The aim is to find, among 13 crystals that contain gallium, one with a maximum zone-centre phonon frequency without LO shift of 272.1 cm⁻¹ (tolerance 20.0 cm⁻¹). Candidates are calculated one by one using r2SCAN in the unnamed plane-wave code. The table below lists the bulk modulus of each candidate, taken from earlier calculations.

\begin{tabular}{lrr}
\hline
candidate & structure & bulk modulus (GPa) \\
\hline
AlGa2AsP2 & P3m1 & 84 \\
GaAs & zinc blende & 72 \\
Al3GaO6 & R3 & 251 \\
AlGa5SbP5 & P3m1 & 80 \\
LuGa3 & Cu3Au type & 77 \\
AgGaS2 & P3m1 & 82 \\
Ti2AlGa & Pmmm & 125 \\
Ga2InCuO4 & P-6m2 & 163 \\
Ga2O3 & R-3c & 235 \\
GaIn3N4 & P3m1 & 149 \\
MnGaNiRh & Pmmm & 177 \\
GaNi & CsCl type & 177 \\
GdGa3O6 & R3 & 185 \\
\hline
\end{tabular}

Earlier results for crystals that contain gallium show that those with a higher bulk modulus mostly have a higher maximum zone-centre phonon frequency without LO shift, and this guided the choice of candidates.

AlGa2AsP2 is calculated first and gives 429.0 cm⁻¹.

The value is above the target, so GaAs is chosen for its lower bulk modulus of 72 GPa. Its result is 265.1 cm⁻¹.

The result lies within the tolerance, which makes this the crystal being looked for.